Which of 15 films that contain aluminium reaches a band gap of 0.715 eV, within 0.050 eV? We answer this with PBE in the unnamed plane-wave code, calculating one candidate at a time.

Earlier calculations give the mean nearest-neighbour distance of each candidate, listed below.

| candidate | crystal structure | film | mean nearest-neighbour distance (Å) |
|---|---|---|---|
| Mn2AlSb(001) | P2_1 | 9.9 Å | 2.58 |
| AlGa2In2Sb5(11-20) | R3m | 9.0 Å | 2.73 |
| Al2CoRu(110) | Heusler | 4.2 Å | 2.52 |
| Al2Ga2AsP3(010) | Cm | 7.9 Å | 2.37 |
| AlGaInAs3(010) | Imm2 | 6.2 Å | 2.52 |
| Ti3NbAl2C2(11-20) | P3m1 | 7.7 Å | 2.24 |
| AlGaO3(11-20) | R-3 | 9.9 Å | 1.86 |
| Al2InAs3(010) | Imm2 | 12.4 Å | 2.49 |
| Mn2AlGa(110) | Pmmm | 13.0 Å | 2.62 |
| Al2PN(11-20) | P3m1 | 10.5 Å | 1.99 |
| Al8SiGeC4(11-20) | – | 7 Å, Ge at the surface | 2.04 |
| Mn4Al2SbAs(100) | – | 10 Å, As at the surface | 2.54 |
| Mn2AlAs(100) | P2_1 | 4.7 Å | 2.48 |
| Al2InN3(11-20) | P3m1 | 4.9 Å | 1.88 |
| AlAgTe2(11-20) | R-3m | 6.1 Å | 2.78 |

Among films that contain aluminium, a larger mean nearest-neighbour distance mostly goes with a smaller band gap, according to earlier results. The search uses this to pick candidates. First, we calculate Mn4Al2SbAs(100) and obtain 0.000 eV. That is too low, so the next candidate has a smaller mean nearest-neighbour distance: Ti3NbAl2C2(11-20), at 2.24 Å. It gives 0.000 eV. Since the value is too low, we move to a smaller mean nearest-neighbour distance and calculate Al2InN3(11-20) (1.88 Å), which yields 0.760 eV. With this result inside the tolerance, the search is complete.